Selecting from crystals of three elements by elastic constant C33

We search among 13 crystals of three elements for one with an elastic constant C33 of 215 GPa within 10 GPa, computing one candidate at a time with SevenNet-l3i5 in SevenNet 0.13.0. The following table gives the mean nearest-neighbour distance of the candidates, as obtained in earlier calculations.

```
candidate  structure  mean nearest-neighbour distance (Å)
NiIrSi4         R-3m                                2.377
ScAlO3           R3c                                1.931
SrSbP         P4/nmm                                2.675
Ga4BiSb3       P-4m2                                2.696
NbSiC2           R3m                                1.969
ThTeO         P4/nmm                                2.723
CdPbSe2         R-3m                                2.945
CoNi6Pt         R-3m                                2.386
Al4CuAg       P4/mmm                                2.542
InCoAu      P6_3/mmc                                2.674
Al3P3N8          P-6                                1.682
AgAuSn2         P3m1                                2.861
LiInSe2        P-4m2                                2.585
```

Among crystals of three elements, a larger mean nearest-neighbour distance has mostly gone together with a lower elastic constant C33 in earlier results, and the search makes use of this.

We start with ThTeO. The calculation gives 63 GPa. This is too low, so we take a crystal with a smaller mean nearest-neighbour distance next: NiIrSi4, whose mean nearest-neighbour distance is 2.377 Å. It gives 212 GPa. This crystal is the one the search looks for, and the search ends after two runs.